The question here is at which biaxial strain in the (0001) plane the mean nearest-neighbour distance of Ti2W3CN4 (P3m1) reaches 2.1280 Å, within 0.0006 Å. Calculations with PBEsol in GPAW 26.7.0 are used to answer it. Calculations can be run only at the following settings: -1.5, -1, -0.5 and 0 %.

A first run at 0 % gives 2.1365 Å. With the result too high, the choice of the next setting follows from the fact that stretching a crystal usually moves its atoms apart. Running -0.5 % gives 2.1322 Å.

From the last two runs, a linear estimate places the target near -0.99 %. The run at -1 %, the nearest available setting, gives 2.1281 Å. That result is close enough to 2.1280 Å, and the search stops.